We search for the pressure at which the mean nearest-neighbour distance of YZrHf2 (P-6m2) reaches 3.127 Å within 0.001 Å, computing each run with vdW-DF-C09 in SIESTA 5.4.2. We restrict the calculations to the settings 0, 0.5, 1 and 1.5 GPa, since the setup admits no others.

The first run, at 0 GPa, gives 3.131 Å. So far the value is too high. We know that pressure usually brings the atoms closer together. The next run therefore uses 1 GPa and returns 3.122 Å. Drawing a straight line through the last two results, we expect the target at about 0.44 GPa. The run at 0.5 GPa, the nearest setting, yields 3.127 Å. This is close enough to the target of 3.127 Å, and the protocol ends after three runs.